Which biaxial strain in its plane brings the maximum zone-centre phonon frequency without LO shift of CdCl2 (single layer) to 231.6 cm⁻¹, within 0.6 cm⁻¹? Calculations with PBE, done in CP2K 2026.2, settle this. The choice of setting is limited to -0.8, 0, +0.8 and +1.6 %.

The search starts at 0 %. The result is 227.3 cm⁻¹. This is too low. The direction is not yet known, so a second run is made at +0.8 %. It gives 223.1 cm⁻¹. From the last two runs, a straight line puts the target at about −0.82 %. At −0.8 %, the closest setting, the run gives 231.5 cm⁻¹. The result is close enough to the target. No further run is needed.